**Finding the biaxial strain in the (001) plane that gives In2Ge2O7 (C2/m) a chosen maximum zone-centre phonon frequency without LO shift**

Using r2SCAN in the unnamed plane-wave code, we look for the biaxial strain in the (001) plane that brings the maximum zone-centre phonon frequency without LO shift of In2Ge2O7 (C2/m) to 1007 cm⁻¹, within 1 cm⁻¹. We can run calculations at 0, +0.5, +1 and +1.5 % and at no other settings.

Starting at 0 %, the result is 1020 cm⁻¹. The first setting tried sits at the edge of the range, and the result was too high. Only settings on one side are left to try. +1 % comes next and yields 1011 cm⁻¹. Drawing a straight line through the last two results puts the target at roughly +1.44 %. We therefore run at +1.5 %, the closest setting available, and get 1007 cm⁻¹. That is close enough to the target of 1007 cm⁻¹, and the search stops after three runs.